Which of 10 crystals that contain tin has an effective electron mass of 0.21 mₑ, within 0.02 mₑ? The effective electron mass is calculated one candidate at a time with HSE06 in the unnamed code. For each candidate, the minimum direct gap from earlier calculations is shown in the table.

```
candidate	structure	minimum direct gap (eV)
ZnAu2SnSe3S	Cm	0.500
ZnAg2SnSe3S	Cm	0.812
Zn2SiSnP4	I-4	2.203
Mg2GeSnS6	R3	2.268
CdCu2SnSe3S	Cm	0.819
MgSnAsP	R3m	0.439
CaCu2SnSe3S	Cm	1.605
SiSnPb2P4	I-4	0.788
MgSn3C4N8	R-3m	2.744
ZnSnAsP	R3m	0.553
```

Among crystals that contain tin, earlier results link a larger minimum direct gap to a larger effective electron mass in most cases. We use this to choose.

We start with Zn2SiSnP4, which gives 0.45 mₑ.

Too high. Next is CdCu2SnSe3S, whose minimum direct gap is smaller at 0.819 eV. The result is 0.10 mₑ.

To bring the value up, a crystal with a larger minimum direct gap is chosen. This is CaCu2SnSe3S (1.605 eV), which gives 0.21 mₑ.

This crystal matches the target. No further candidates are needed.